Screening of crystals that contain arsenic by longitudinal speed of sound

The task is to find which of 13 crystals that contain arsenic has a longitudinal speed of sound of 5.600 km/s, within 0.100 km/s. The longitudinal speed of sound is calculated for one candidate at a time with PET-OMAD-S in UPET 0.3.1.

For all candidates, the mean atomic mass is available in advance. The values are as follows.

```
candidate     structure  mean atomic mass (u)
Al3Ga2In2As7      I-4m2                  69.6
SrAl2As2       P6_3/mmc                  58.3
In3AgAs2Se2       P-4m2                  95.0
Sc2AsP           P4/mmm                  49.0
CaAsP2             C2/m                  44.2
Al2InAsP2            Cm                  50.9
AlGa2InAs4        I-42m                  72.6
CdGeAs2           I-42d                  83.7
LiLaCdSbAs         Pmmm                  91.0
Al2In3As5          Imm2                  77.3
AlB4SbAs4            Cm                  49.2
In8As4PN3           R3m                  80.7
Al4Sb3As          P-43m                  68.5
```

Earlier results for crystals that contain arsenic show that those with a higher mean atomic mass mostly have a lower longitudinal speed of sound. This trend guides the choice of candidates here.

1. Starting with Al4Sb3As, the result was 4.790 km/s.
2. As the value is too low, the search moved to a lower mean atomic mass, choosing Al2InAsP2 (50.9 u). The calculation gave 5.640 km/s.

The result matches the target of 5.600 km/s, so this is the crystal that was looked for. The search took two runs.